The goal is a crystal with a mean nearest-neighbour distance of 2.56 Å, within 0.03 Å. The candidates are 11 crystals of four elements. We compute them one after another with PBE in VASP. The mean atomic mass is already known for every candidate, as listed below.

\begin{tabular}{lrr}
\hline
candidate & structure & mean atomic mass (u) \\
\hline
SrMgTi2O6 & I4mm & 30 \\
Al8Bi4AsP3 & R3m & 76 \\
MnFePdPt & Pmmm & 103 \\
InAu2Sn2Sb & P-4m2 & 145 \\
GaAgSeS & Cc & 72 \\
Mg2WGeO6 & R3 & 40 \\
Mn2ZnCdS4 & Pm & 52 \\
BaCaCd2O4 & P4/mmm & 58 \\
Cu3AuSO & R3m & 73 \\
Ga3InSbAs3 & Pmm2 & 84 \\
Ga3In2Sb2As3 & Cm & 91 \\
\hline
\end{tabular}

The choice of candidates follows a trend in earlier results for crystals of four elements. There, a higher mean atomic mass mostly comes with a larger mean nearest-neighbour distance.

We start with Al8Bi4AsP3, which gives 2.50 Å. The result is too low. We therefore pick a crystal with a higher mean atomic mass: Ga3InSbAs3, at 84 u. It gives 2.55 Å. The target, 2.56 Å, is thus met by this crystal. In total the search took two runs.